## Ni3IrSi4 (Pm): reaching a target mean nearest-neighbour distance by varying the biaxial strain in the (100) plane

This search concerns Ni3IrSi4 (Pm). We want its mean nearest-neighbour distance to come to 2.319 Å, within 0.001 Å, by choosing the biaxial strain in the (100) plane. Each setting is calculated with MACE-MPA-0 in MACE 0.3.16. The runs are limited to -2, -1, 0, +1 and +2 %.

The first setting tried is -2 %. It yields 2.307 Å.
So far the result is too low. Since stretching a crystal usually moves its atoms apart, we move to -1 %. The result is 2.312 Å.
A straight line through the last two runs reaches the target at about +0.4 %. The nearest available setting is 0 %. It gives 2.319 Å.
The value lies within the tolerance. We stop after three runs.